We want to find the biaxial strain in the (0001) plane that brings the mean nearest-neighbour distance of TaNbC2 (P-6) to 2.147 Å, with a tolerance of 0.001 Å, using PBEsol calculations in GPAW 26.7.0. Runs are available only at -2.4, -1.6, -0.8 and 0 %, and no intermediate settings may be used.

The first run, at 0 %, gives 2.155 Å.

At this stage the value is too high. It is known that stretching a crystal usually moves its atoms apart, and so the setting -0.8 % should bring the value closer to the target. The run gives 2.151 Å.

A linear estimate from the last two points puts the target at roughly -1.60 %, so the next run is at -1.6 %, the nearest setting we can use. It yields 2.147 Å.

Since this is close enough to the target of 2.147 Å, no further runs are needed.